We look for a crystal among 14 crystals of space group Pm whose formation energy is −0.71 eV/atom, to within 0.08 eV/atom. Candidates are calculated one by one with LDA in SIESTA 5.4.2.

We already have the mean nearest-neighbour distance of every candidate from earlier calculations. These values are:

| candidate | mean nearest-neighbour distance (Å) |
|---|---|
| Cd2Sn2Se3S | 2.76 |
| ZrSi4Sn3S2O14 | 1.74 |
| MgZn2GaInO6 | 1.95 |
| VNi3Si3Ge | 2.32 |
| TiNi2PtSi4 | 2.36 |
| Al3Ga2InN6 | 1.90 |
| Ru3W3P2 | 2.42 |
| Mo4Te2Se3S3 | 2.48 |
| Mg2ZnCdS2O2 | 2.08 |
| NiPdSiGe | 2.36 |
| WMoTe4 | 2.73 |
| Ga8Te3Se3S2 | 2.44 |
| Hf3IrSi4 | 2.52 |
| NbW2MoSe5S3 | 2.45 |

Among crystals of space group Pm, a larger mean nearest-neighbour distance has mostly gone with a higher formation energy in earlier results. We use this to pick the next candidate.

The search begins with NbW2MoSe5S3, and the result is −0.84 eV/atom.

The value lies below the target. The next candidate, Hf3IrSi4, has a larger mean nearest-neighbour distance of 2.52 Å and yields −0.71 eV/atom.

This crystal meets the target of −0.71 eV/atom, and the search stops after two runs.